The task is to find, among 10 films that contain phosphorus, one whose work function is 4.77 eV within 0.07 eV. Calculations use PBE in VASP, one crystal at a time.

The table lists the mean nearest-neighbour distance of every candidate, taken from earlier calculations.

```json
[
  {"candidate": "NbPS(001)", "crystal structure": "Immm", "film": "12.0 Å", "mean nearest-neighbour distance (Å)": 2.463},
  {"candidate": "In3B2P5(110)", "crystal structure": "–", "film": "10 Å, B at the surface", "mean nearest-neighbour distance (Å)": 2.382},
  {"candidate": "Al3B2As3P2(11-20)", "crystal structure": "R3m", "film": "5.6 Å", "mean nearest-neighbour distance (Å)": 2.153},
  {"candidate": "Ta5As3P2(100)", "crystal structure": "–", "film": "9 Å, P at the surface", "mean nearest-neighbour distance (Å)": 2.524},
  {"candidate": "LaNi2P2(100)", "crystal structure": "I4/mmm", "film": "6.0 Å", "mean nearest-neighbour distance (Å)": 2.375},
  {"candidate": "LaY3P4(100)", "crystal structure": "I4/mmm", "film": "5.8 Å", "mean nearest-neighbour distance (Å)": 2.779},
  {"candidate": "Ni3P2Cl2(010)", "crystal structure": "C2/m", "film": "6.3 Å", "mean nearest-neighbour distance (Å)": 2.193},
  {"candidate": "Ir2P(111)", "crystal structure": "antifluorite", "film": "16.1 Å", "mean nearest-neighbour distance (Å)": 2.404},
  {"candidate": "CaAg2P2(100)", "crystal structure": "I4/mmm", "film": "6.3 Å", "mean nearest-neighbour distance (Å)": 2.557},
  {"candidate": "GaIn2Sb2P(010)", "crystal structure": "Imm2", "film": "20.0 Å", "mean nearest-neighbour distance (Å)": 2.610}
]
```

The choice is guided by earlier results for films that contain phosphorus: where the mean nearest-neighbour distance is larger, the work function is mostly smaller.

The search starts with CaAg2P2(100), which gives 3.85 eV. Too low. Next comes LaNi2P2(100), with a smaller mean nearest-neighbour distance of 2.375 Å, giving 3.86 eV. That is too low, so a crystal with a smaller mean nearest-neighbour distance is next: Al3B2As3P2(11-20), at 2.153 Å. It gives 4.81 eV. That matches the target of 4.77 eV, so this is the crystal sought. The search ends after three runs.